Calculations with the unnamed code at the r2SCAN level are applied to 11 crystals of space group Pmc2_1, one at a time, to find a crystal whose volume per atom is 16.4 Å³ within 0.5 Å³.

The following table records the mean atomic mass, already known for every candidate.

| candidate | mean atomic mass (u) |
|---|---|
| AlBN2 | 16 |
| PdIrGe2 | 111 |
| PdPtSiGe | 101 |
| Ni2SiGe | 55 |
| GaInAsP | 73 |
| ZrTiSi2 | 49 |
| Cs2Sn2Br5Cl | 94 |
| MgZnO2 | 30 |
| GaInSbN | 80 |
| ZnCdSnO4 | 51 |
| ZrTiO4 | 34 |

Among crystals of space group Pmc2_1, earlier results indicate that a higher mean atomic mass mostly goes together with a larger volume per atom, which served as a guide in selecting the next candidate. Cs2Sn2Br5Cl is taken as the first candidate and yields 36.7 Å³. Because the last value is too high, MgZnO2 is chosen next for its lower mean atomic mass of 30 u, yielding 11.8 Å³. A straight line through the last two points indicates a mean atomic mass of about 42 u, and ZrTiSi2, whose mean atomic mass of 49 u is the nearest among the rest, returns 16.3 Å³. As this result meets the target within the tolerance, this crystal is the one being looked for, and the search was complete after three runs.